At which biaxial strain in the (001) plane does the minimum direct gap of AlIn3Cu4O8 (C2/m) reach 0.625 eV, within 0.010 eV? This section answers the question with PBEsol calculations in VASP. Keep in mind that the settings are fixed in advance. Only -1.5, -0.75, 0, +0.75 and +1.5 % can be used.

At -0.75 %, the first run gives a value of 0.780 eV.
That is too high. To find out which way to move, a second run at 0 % is needed. It gives 0.732 eV.
From the last two runs, a linear estimate gives about +1.67 %. The run at +1.5 %, the nearest setting available, yields 0.624 eV.
That is close enough to 0.625 eV, and no further runs are needed.